# Finding the biaxial strain in the (001) plane for a set volume per atom in MgAlInO4 (Imma)

The search varies the biaxial strain in the (001) plane until the volume per atom of MgAlInO4 (Imma) matches 11.01 Å³ within 0.01 Å³, using PBEsol in VASP. Only the settings -2.25, -1.5, -0.75 and 0 % are available for this search.

The initial setting is 0 %, and the result is 11.17 Å³. The current value is too high. It is known that stretching a crystal usually gives it more volume. This points the search to -0.75 %, and the run there gives 11.09 Å³. A straight line through the two latest results meets the target near -1.50 %. The closest available setting is -1.5 %, which gives 11.01 Å³. This result is close enough to 11.01 Å³, and the search ends after three runs.